# As (Cmce): finding the number of layers that gives the wanted ionisation energy

Runs with r2SCAN+D3(BJ) in VASP 6.6.1 are used to pin down the number of layers at which the ionisation energy of As (Cmce) equals 4.46 eV, to within 0.02 eV. Runs can only be done at 1, 2, 3 and 5 layers. Nothing in between is available.

First run at 3 layers: 4.53 eV. The value is above the target. With only one point the direction is unknown, so we try 1 layer, which gives 4.90 eV. Wrong direction. Going to the other side, at 5 layers, gives 4.47 eV. That is near enough to 4.46 eV. Search finished after three runs.